We're looking among 8 crystals that contain lithium for one with a basal-plane product of resistivity and mean free path of 8.996 ×10⁻¹⁶ Ω m², to within 0.400 ×10⁻¹⁶ Ω m². We work through them one by one, using PBE in GPAW. For each candidate, the volume per atom is already known from earlier calculations, as shown in the table.

| candidate | structure | volume per atom (Å³) |
|---|---|---|
| LiAg | I4_1/amd | 16.5 |
| LiIr | WC type | 13.6 |
| LiPt | WC type | 14.1 |
| Li3In2 | R-3m | 19.1 |
| LiRh | WC type | 13.5 |
| LiPd | WC type | 14.2 |
| Li3Ga2 | R-3m | 15.5 |
| Li3Al2 | R-3m | 16.2 |

In crystals that contain lithium, the trend from earlier results is that the basal-plane product of resistivity and mean free path is mostly larger where the volume per atom is larger. We'll let that guide the choice. Our first calculation is for Li3Ga2, and it gives 14.260 ×10⁻¹⁶ Ω m². Since the result is above the target, we pick LiRh with its smaller volume per atom of 13.5 Å³. That gives 4.981 ×10⁻¹⁶ Ω m². A straight line through the last two results puts the target at a volume per atom of about 14.4 Å³. The closest remaining candidate is LiPd, at 14.2 Å³, and it gives 8.989 ×10⁻¹⁶ Ω m². So this is the crystal we were looking for.